### How a crystal with a target maximum zone-centre phonon frequency without LO shift is picked out from crystals of space group P3m1

Among 10 crystals of space group P3m1, the one with a maximum zone-centre phonon frequency without LO shift of 524.57 cm⁻¹ is to be found, to within 30.00 cm⁻¹. The candidates are calculated one at a time in UPET with PET-MAD-S 1.6.

Earlier calculations have provided the volume per atom of all candidates. They are collected in the following table.

| candidate | volume per atom (Å³) |
|---|---|
| ZrHfNbN3 | 11.56 |
| ReWMoSe9 | 30.84 |
| Li2CuN | 10.72 |
| B3SbAsN | 12.68 |
| ScIn2BN4 | 13.07 |
| ZrWN | 13.92 |
| Ta3NbC2 | 13.89 |
| LuZnAgP2 | 18.64 |
| BaHg2TeC | 26.85 |
| CuAuPdSn2 | 18.92 |

For crystals of space group P3m1, the volume per atom and the maximum zone-centre phonon frequency without LO shift have mostly moved in opposite directions in earlier results: a larger volume per atom went with a lower maximum zone-centre phonon frequency without LO shift. The next candidate is chosen on this basis.

The first candidate is LuZnAgP2, for which a maximum zone-centre phonon frequency without LO shift of 307.42 cm⁻¹ is obtained. This result is too low, so a crystal with a smaller volume per atom is chosen next: ZrWN, whose volume per atom is 13.92 Å³. It gives 518.76 cm⁻¹. Since the result is close enough to the target, 524.57 cm⁻¹, this crystal is taken as the answer.